# Finding the pressure that gives HfPbSO2 (P4/mmm) a chosen band gap

Which pressure gives HfPbSO2 (P4/mmm) a band gap of 1.162 eV, within 0.010 eV? Calculations with PBE, carried out in FLEUR MaX-R8.1, settle this. Before these calculations, all structures had been relaxed with LDA. The accessible settings are limited to 0, 3, 6, 9 and 12 GPa.

At 0 GPa, the first calculation gives 1.378 eV. The first run used an extreme setting, and its value was too high. Only settings on one side therefore remain. The next run uses 6 GPa. It gives 1.269 eV.

Fitting a straight line through the last two runs suggests about 11.9 GPa. At 12 GPa, the nearest available setting, the value is 1.163 eV. This meets the target of 1.162 eV within the tolerance. Three runs were needed in total.

The complete sequence of runs is given in the table that follows.

| pressure (GPa) | band gap (eV) |
|---|---|
| 0 | 1.378 |
| 6 | 1.269 |
| 12 | 1.163 |